I want to find the biaxial strain in the (0001) plane at which Si3N4 (P31c) has a band gap of 4.630 eV, within 0.030 eV. For this, I run PBEsol calculations in SIESTA 5.4.2. Before these calculations, I had relaxed the crystal structures with PBE. The set of settings I can compute is fixed to -1, 0, +1 and +2 %, and no other setting can be checked.

My first calculation is at 0 %, with a result of 4.444 eV. The value is below the target, and one run does not show the direction. A second run at +2 % gives 4.059 eV.

I estimate the target at about −1.0 % with a straight line through the previous two runs. Running at −1 %, the nearest setting, I obtain 4.631 eV. That meets the target of 4.630 eV within the tolerance, and the search ends after three runs.